We search for the share of O replaced by S that brings the density of Ag2O (Pn-3m) to 5.6 g/cm³ within 0.1 g/cm³, using SevenNet-l3i5+D3(BJ) in SevenNet. The setup permits calculations at 0, 25, 50, 75 and 100 % and at no other settings.

The search begins at 25 %, which gives 6.4 g/cm³. The value exceeds the target. A single run gives no direction, so we try 50 % next and get 6.1 g/cm³. From the last two runs, a linear estimate gives about 92 %. The closest setting is 100 %, and it gives 5.3 g/cm³. The linear estimate from the last two runs puts the target near 81 %. We run the closest setting, 75 %, and get 5.6 g/cm³. This lies within the tolerance around the target of 5.6 g/cm³, so the search stops after four runs.